Which of 10 crystals that contain arsenic has a density of 8.450 g/cm³, within 0.100 g/cm³? This was determined by calculating the density of one candidate at a time in Quantum ESPRESSO 7.5 with rev-vdW-DF2.

The following table lists the mean atomic mass of the candidates, which is known beforehand.

```json
[
  {"candidate": "AsS", "structure": "wurtzite", "mean atomic mass (u)": 53},
  {"candidate": "Al3B3As2N4", "structure": "P3m1", "mean atomic mass (u)": 27},
  {"candidate": "GaB5As3N3", "structure": "P-6m2", "mean atomic mass (u)": 33},
  {"candidate": "AlAuAsCl", "structure": "P3m1", "mean atomic mass (u)": 84},
  {"candidate": "Ge4AsS2Cl", "structure": "Pm", "mean atomic mass (u)": 58},
  {"candidate": "As2Te2Se", "structure": "R-3m", "mean atomic mass (u)": 97},
  {"candidate": "ScAuAsCl", "structure": "P3m1", "mean atomic mass (u)": 88},
  {"candidate": "AsF5", "structure": "I4/m", "mean atomic mass (u)": 28},
  {"candidate": "Au3AsSeS2", "structure": "Cm", "mean atomic mass (u)": 116},
  {"candidate": "SbAs3Te4Se2", "structure": "Pm", "mean atomic mass (u)": 101}
]
```

Earlier results for crystals that contain arsenic indicate that those with a higher mean atomic mass mostly have a higher density, and the choice was guided by this.

For AlAuAsCl, taken as the first candidate, 5.075 g/cm³ is obtained. This is too low, so a crystal with a higher mean atomic mass is taken next: Au3AsSeS2, with a mean atomic mass of 116 u. It gives 8.470 g/cm³. This crystal is thus the one that was sought, found after two runs.